Calculations with PBEsol in VASP 6.6.1 were used to find the biaxial strain in the (110) plane at which AlBN2 (P-4m2) has an electronic permittivity of 4.766, within 0.007. No runs can be made at settings other than -3, -1.5, 0, +1.5 and +3 %.

The first run, at +1.5 %, gave 4.856. Too high a value was obtained, and one run does not show which way to go. A second run at 0 % gave 4.813.

By a linear estimate through the last two runs, about −1.6 % would be needed. At −1.5 %, the nearest setting available, 4.783 was obtained. From a straight line through the last two runs, the target is expected at about −2.4 %. The closest available setting is −3 %, and it gave 4.764. With this result the target of 4.766 is reached within the tolerance, and the search was ended after four runs.